**Dependence of the transverse speed of sound of KCl (rock salt) on share of Cl replaced by I, with a search for a set value**

At which share of Cl replaced by I the transverse speed of sound of KCl (rock salt) reaches 1.687 km/s, within 0.040 km/s, is determined below by a series of PBEsol calculations in Quantum ESPRESSO. The available runs are restricted to the settings 0, 25, 50, 75 and 100 %.

At 75 %, the first run yields 1.515 km/s.

The value is too low, but one run alone does not indicate the direction of change, so a second run follows at 25 %, giving 1.897 km/s.

From the last two runs, a linear estimate puts the target at approximately 52 %. The next run is therefore at 50 %, the nearest setting available, and gives 1.672 km/s.

The result agrees with the target of 1.687 km/s within the tolerance, so no further run is needed.